Films with (11-20) faces and the search for a wanted electron affinity

Among 16 films with (11-20) faces, we seek an electron affinity of 4.402 eV, allowing a deviation of 0.070 eV. Calculations with LDA in GPAW 26.7.0 proceed one candidate at a time. A relaxation with PBE precedes these calculations and fixes the crystal structures. The following table gives, for every candidate, the band gap known from earlier calculations.

| candidate | crystal structure | film | band gap (eV) |
|---|---|---|---|
| GaInAsN(11-20) | P3m1 | 7.4 Å | 0.33 |
| AgInTe2(11-20) | R3m | 4.7 Å | 1.42 |
| In2BiSb(11-20) | – | 7 Å, Bi at the surface | 0.18 |
| ZnHg2SeS2(11-20) | P3m1 | 8.3 Å | 0.92 |
| RbLaCl4(11-20) | R-3m | 10.2 Å | 3.84 |
| Mg4Te3Se(11-20) | P3m1 | 11.3 Å | 2.27 |
| AlGaInAs3(11-20) | P3m1 | 6.2 Å | 0.46 |
| AlGaBiAs(11-20) | R3m | 4.3 Å | 1.28 |
| Ca2Zn2SeS3(11-20) | P3m1 | 8.3 Å | 2.24 |
| ZnS(11-20) | wurtzite | 3.8 Å | 2.96 |
| GaInAsP(11-20) | R3m | 4.1 Å | 1.68 |
| In2SbP(11-20) | P3m1 | 8.9 Å | 0.89 |
| ZnSiN2(11-20) | P3m1 | 9.2 Å | 1.06 |
| AlGaPN(11-20) | P3m1 | 7.1 Å | 0.96 |
| Cd2HgSeS2(11-20) | P3m1 | 8.5 Å | 1.06 |
| Li2WGeO6(11-20) | R-3 | 10.1 Å | 2.06 |

The choice of the next candidate follows a trend seen in earlier results for films with (11-20) faces: a larger band gap mostly comes with a smaller electron affinity.

1. The search starts with GaInAsN(11-20). Its electron affinity is 4.540 eV.
2. This result is too high, so we turn to a crystal with a larger band gap: AlGaInAs3(11-20), whose band gap is 0.46 eV. It gives 4.797 eV.
3. The rule of thumb fails for AlGaInAs3(11-20), whose result lies further from the target. The band gap therefore does not determine everything, and we carry on. Since the result exceeds the target, the next candidate has a larger band gap. We take ZnSiN2(11-20) (1.06 eV) and find 4.410 eV.

Here the result agrees with the target of 4.402 eV, which identifies this crystal as the one sought.